For AlIn5As6 (Cm), the aim was to find the strain along [010] under uniaxial stress at which the mean nearest-neighbour distance came to 2.5462 Å, to within 0.0006 Å. This was done by calculations with PBEsol, using GPAW 26.7.0. No settings other than -3, -2, -1 and 0 % could be used for the runs.

A first run was made at 0 %. It gave 2.5574 Å. The value obtained so far was too high. Since stretching a crystal usually moves its atoms apart, the next run used -1 %, which gave 2.5543 Å. A straight line through the two most recent runs met the target at roughly -3.6 %. Since -3 % was the nearest available setting, it was taken next. It gave 2.5462 Å. Since the value was within the tolerance, the search concluded, having required three runs in all.